Using PBE+D3 in CP2K 2026.2, we calculate the ionisation energy of 12 films that contain indium one at a time until one comes to 4.893 eV, within 0.060 eV. The crystal structures had been relaxed beforehand with a different method, PBE.

From earlier calculations, the candidates have these values of band gap:

```
candidate            crystal structure                     film  band gap (eV)
AlInS3(10-10)                      R-3                    7.3 Å          1.456
GaIn4As3P2(100)                   Imm2                    8.5 Å          0.899
InN(11-20)                    wurtzite                    5.4 Å          0.373
Al5Ga5In5As9P6(010)                  –   10 Å, P at the surface          0.820
AlGaInAs3(010)                       –  10 Å, As at the surface          0.796
AlGaInN3(11-20)                   P3m1                    8.2 Å          0.881
GaInSbP(11-20)                     R3m                    6.4 Å          0.233
In2PN(11-20)                      P3m1                    3.9 Å          1.545
InHO2(100)                      Pmn2_1                   13.3 Å          1.510
In2S3(10-11)                      R-3c                    8.2 Å          1.397
ZnIn2Se4(101)                    I-42m                   10.5 Å          0.991
Al4InN5(10-10)                       –  14 Å, In at the surface          0.751
```

For films that contain indium, previous results suggest that the ionisation energy is mostly higher where the band gap is larger. The choice is guided by this.

The first candidate is Al4InN5(10-10), with an ionisation energy of 4.688 eV.

Since this falls short, we choose a candidate with a larger band gap, namely AlGaInN3(11-20) (0.881 eV). Its result is 5.238 eV.

A linear estimate based on the last two results suggests a band gap of about 0.799 eV. We therefore calculate AlGaInAs3(010), whose band gap of 0.796 eV is the nearest remaining, and find 4.940 eV.

This is the crystal we were looking for, and the search ends here.